The aim is to find the biaxial strain in the (11-20) plane at which Zn2CdHgSe4 (P3m1) has a mean nearest-neighbour distance of 2.600 Å, within 0.002 Å. Method: RPBE in SIESTA 5.4.2. The search is limited to -1, 0, +1 and +2 %, as runs at other settings are not possible.

First run: +2 %, result 2.618 Å. The value so far is too high. Since stretching a crystal usually moves its atoms apart, the next setting is 0 %. It gives 2.599 Å. This meets the target of 2.600 Å within the tolerance, and the search ends after two runs. An interpolation between the runs gives about +0.11 % for exactly 2.600 Å.